The share of Br replaced by Cl is sought at which the lattice parameter c of LaBr3 (P6_3/m) comes to 4.351 Å, to within 0.007 Å. Runs use PBEsol with VASP. The answer is limited to the computed settings, which are 0, 16.7, 66.7, 83.3 and 100 %.

Starting at 0 %, the run gives 4.450 Å. Because the first run, at the end of the range, gave too high a value, all remaining candidates lie on one side. The next is 66.7 %, with a result of 4.354 Å. With this run the target of 4.351 Å is reached within the tolerance, after two runs in all.